# Pressure as a means to set the density of TaNb3As2N2 (Cm)

We determine, with PBEsol in VASP 6.6.1, the pressure at which TaNb3As2N2 (Cm) attains a density of 9.659 g/cm³ to within 0.009 g/cm³. Calculations are available only at 0, 1.5, 3 and 4.5 GPa.

A first calculation at 4.5 GPa yields 9.782 g/cm³. The result so far is too high. Given that pressure raises the density, 3 GPa is run next and yields 9.723 g/cm³. A linear estimate from the last two runs points to about 1.4 GPa. We run the nearest setting, 1.5 GPa, and obtain 9.663 g/cm³. The target is reached at 1.5 GPa, with 9.663 g/cm³.